Adjustment of strain along [010] under uniaxial stress to reach the required mean nearest-neighbour distance of Mo2TeSe2S (Pm)

For Mo2TeSe2S (Pm), the strain along [010] under uniaxial stress was sought at which the mean nearest-neighbour distance equalled 2.5098 Å to within 0.0006 Å. All runs used r2SCAN+D3(BJ) in GPAW. No runs could be made outside the settings -3, -2, -1 and 0 %.

Run one was done at -3 % and gave 2.5042 Å. The last result was too low. The next setting, -1 %, was chosen on the side indicated by the fact that stretching a crystal usually moves its atoms apart. It gave 2.5149 Å. A straight line through the last two runs reached the target at about -2.0 %. The nearest available setting was -2 %, which gave 2.5096 Å. This satisfied the target value, 2.5098 Å, within the tolerance. The search was stopped after three runs.

The runs described above are listed below in the order in which they were carried out.

```
strain (%)  mean nearest-neighbour distance (Å)
-3                                       2.5042
-1                                       2.5149
-2                                       2.5096
```